This section traces a search for the strain along [001] under uniaxial stress at which the uniaxial stress of Ta7WSi2C6 (Cm) equals -1.8 GPa, within 0.3 GPa, based on PBE calculations performed in VASP 6.6.1. No settings other than -1.6, -0.8, +0.8 and +1.6 % were considered in the runs.

Starting at +1.6 %, the result is 2.4 GPa. The current value is too high, and the physics offers a clear guide here: more stretching needs more tensile stress. Following this, the search turns to +0.8 %, where the value is 1.4 GPa. A straight line through the last two runs reaches the target at about -1.76 %. The nearest available setting is -1.6 %, which gives -3.6 GPa. A linear estimate from the last two results places the target near -0.74 %. We therefore run at -0.8 %, the closest available setting, and obtain -1.7 GPa. That result is close enough to the target, so no further runs are needed. In total the search took four runs.